Calculations with PBE in GPAW, done one candidate at a time, were used to find which of 15 crystals that contain boron has a maximum zone-centre phonon frequency without LO shift of 585 cm⁻¹, within 10 cm⁻¹.

The volume per atom of each candidate is known from earlier calculations:

| candidate | volume per atom (Å³) |
|---|---|
| VAlB4 (Pmmm) | 8.11 |
| InBSbAs (Pmm2) | 23.50 |
| AlInBAs3 (P3m1) | 22.16 |
| InBPN (R3m) | 14.11 |
| TiB2 (P6/mmm) | 8.57 |
| InBP2 (P-4m2) | 18.05 |
| Ga2BP3 (P3m1) | 18.08 |
| TaAlB4 (Pmmm) | 8.87 |
| In2BAsP2 (Imm2) | 21.52 |
| B2PN (P3m1) | 8.87 |
| B2PN (P-4m2) | 8.77 |
| TaB2 (P6/mmm) | 9.22 |
| LaB6 (Pm-3m) | 10.23 |
| LiBS2 (R3m) | 15.40 |
| In2BP3 (I-4m2) | 20.71 |

The choice is guided by earlier results for crystals that contain boron, where a larger volume per atom mostly came with a lower maximum zone-centre phonon frequency without LO shift. Starting with In2BP3, the maximum zone-centre phonon frequency without LO shift comes out as 596 cm⁻¹. Above target, so the next candidate has a larger volume per atom: AlInBAs3 at 22.16 Å³. It gives 591 cm⁻¹. This crystal meets the target within the tolerance. Total: two runs.